Finding a target mean nearest-neighbour distance among crystals of two elements

Among 12 crystals of two elements, we look for a mean nearest-neighbour distance of 2.7830 Å, to within 0.0200 Å, running PBEsol in GPAW for one candidate after another.

The table below lists the mean atomic mass of each candidate, which is already known.

```
candidate           mean atomic mass (u)
Sr3Li (Fm-3m)                      67.45
LiIr3 (Imm2)                      145.90
Tl3Co (P4_2/mnm)                  168.02
BiSb (zinc blende)                165.37
Mn3Ge (Cu3Au type)                 59.36
Hg2Pd (P4/mmm)                    169.20
ScGe (Cmcm)                        58.79
Hg3Sb2 (Pn-3m)                    169.06
BN (wurtzite)                      12.41
Ag5Ge2 (R-3m)                      97.80
In2Pt3 (P6_3/mmc)                 162.98
Ga3Co (P4/mmm)                     67.03
```

For crystals of two elements, a higher mean atomic mass has mostly gone with a larger mean nearest-neighbour distance in earlier results. The choice is guided by that.

With Ag5Ge2 as the starting point, the result is 2.6573 Å. With the value too low, LiIr3 is tried next for its higher mean atomic mass of 145.90 u. Result: 2.5884 Å. The result for LiIr3 moved away from the target, against the rule of thumb, so mean atomic mass is not all that counts. The search goes on. Since the result falls short of the target, Tl3Co follows, with a higher mean atomic mass of 168.02 u, and yields 2.6623 Å. Since the result falls short of the target, Hg2Pd follows, with a higher mean atomic mass of 169.20 u, and yields 2.7751 Å. This crystal is the one sought, matching 2.7830 Å. The search ends after four runs.